### Searching crystals of three elements for a given effective hole mass

In this exercise we search among 12 crystals of three elements for one whose effective hole mass is 0.691 mₑ within 0.030 mₑ. Each candidate is calculated in turn with LDA in CP2K 2026.2. For each candidate, the band gap has been calculated before, and we gather these values in the table below.

```
candidate	band gap (eV)
MgSiAs2 (I-42d)	1.400
Al3GaP4 (P-43m)	1.496
AlGa5As6 (Pm)	0.630
Mg4ZnO5 (I4/mmm)	2.619
InAlN2 (Pca2_1)	1.706
Si4GeC5 (I-4)	1.477
NaLaTe2 (R-3m)	1.165
Al3Ga4Sb7 (R3m)	0.466
Mo3Se5S (Cm)	0.727
Al3AsP2 (P3m1)	1.270
Pb2OF2 (C2/m)	2.632
PbZrO3 (Amm2)	2.502
```

For crystals of three elements, earlier results indicate that band gap and effective hole mass mostly rise together: those with a larger band gap tend to have a larger effective hole mass. We let this steer the search.

We start with InAlN2, for which the calculation gives 0.618 mₑ. The value lies below the target, so the next candidate should have a larger band gap. We take PbZrO3, with 2.502 eV, and obtain 0.543 mₑ. With PbZrO3 the value moved the wrong way, which shows that the band gap is not the only thing that matters. We carry on. We are below the target and therefore move to a larger band gap. For Pb2OF2, at 2.632 eV, we find 0.677 mₑ. This is the crystal we were looking for, and it took three runs to find it.